### Finding the pressure that gives MgGeO3 (P4mm) a chosen band gap

At which pressure does the band gap of MgGeO3 (P4mm) come to 3.62 eV, within 0.01 eV? This is answered with G0W0@LDA in ABINIT. Before these calculations, the structures were relaxed with PBE+D3(BJ). Runs are available only at 0, 0.5, 1 and 1.5 GPa.

At 0 GPa, the first run gives 3.56 eV.

The opening run used the extreme setting at one end. Its result was too low. So the search moves inward to 0.5 GPa. This gives 3.59 eV.

By a linear estimate from the last two runs, the target lies at about 1.00 GPa. The next run is at 1 GPa, the closest setting. It gives 3.62 eV.

The result is close enough to the target. The search took three runs.